The question here: at what pressure does the lattice parameter c of Cu3AsSe3S (R3m) reach 9.3882 Å, within 0.0090 Å? We answer it with HSE06 calculations in the unnamed plane-wave code. In this set of calculations, runs are possible at 0, 1, 2 and 4 GPa and nowhere in between.

Starting at 0 GPa, we obtain 9.4308 Å. We are too high at the moment. Recall that pressure usually shortens the lattice parameters. Following that, we try 2 GPa next, which gives 9.3396 Å. A straight line through the last two runs reaches the target at about 0.9 GPa. The nearest available setting is 1 GPa, and it gives 9.3838 Å. That meets the target, so we stop after three runs.